To find the pressure that gives GeO2 (rutile) a mean nearest-neighbour distance of 1.8693 Å (within 0.0008 Å), I ran a series of r2SCAN calculations in GPAW 26.7.0. Only the following settings can be run: 0, 3, 6, 9 and 12 GPa.

A first run at 0 GPa comes out at 1.8796 Å. The value so far is too high. Since pressure usually brings the atoms closer together, the next setting to try is 6 GPa, which gives 1.8710 Å. That moved in the right direction but not far enough. Going further, to 9 GPa, gives 1.8669 Å. Between the neighbouring settings 6 GPa and 9 GPa the result passes through 1.8693 Å, but neither run lands within tolerance, so no setting qualifies. The nearest is 6 GPa, giving 1.8710 Å. A linear estimate between the two places the target near 7.2 GPa.

For reference, the table below lists every run from above in the order they were run.

| pressure (GPa) | mean nearest-neighbour distance (Å) |
|---|---|
| 0 | 1.8796 |
| 6 | 1.8710 |
| 9 | 1.8669 |